A search among crystals of four elements for a specified heat capacity at 300 K

Which of 12 crystals of four elements has a heat capacity at 300 K of 16.80 J/(K·mol of atoms), within 0.30 J/(K·mol of atoms)? The heat capacity at 300 K is calculated for one candidate at a time with PBEsol in VASP 6.6.1. The mean atomic mass of each candidate is already known and is listed below.

| candidate | mean atomic mass (u) |
|---|---|
| LiIn2AgTe4 (I-4) | 106.86 |
| MgZnGe2O6 (R3) | 33.09 |
| Y3ScNi4Bi4 (P-43m) | 115.20 |
| TiNiRuSi2 (I-4m2) | 52.76 |
| ZnHgTeS (R3m) | 106.41 |
| Ca6AsP2I3 (C2/m) | 63.17 |
| AlGa2Cu3O6 (C2/m) | 37.76 |
| Ca2MgC3N6 (C2/m) | 18.71 |
| Cs2InAgCl6 (Fm-3m) | 70.12 |
| Al2GaAsP2 (I-4m2) | 43.43 |
| HfSi2SnO8 (Cmmm) | 40.11 |
| Al3PtRhRu (P4mm) | 80.00 |

In earlier results for crystals of four elements, the mean atomic mass and the heat capacity at 300 K mostly rise together, so that a higher mean atomic mass tends to accompany a higher heat capacity at 300 K. This informs the choice of candidate.

Ca6AsP2I3 is calculated first. Its heat capacity at 300 K is 24.30 J/(K·mol of atoms).

Since the value exceeds the target, the next candidate has a lower mean atomic mass. This is Ca2MgC3N6 (18.71 u), which yields 17.00 J/(K·mol of atoms).

This candidate satisfies the target within the tolerance, which completes the search after two runs.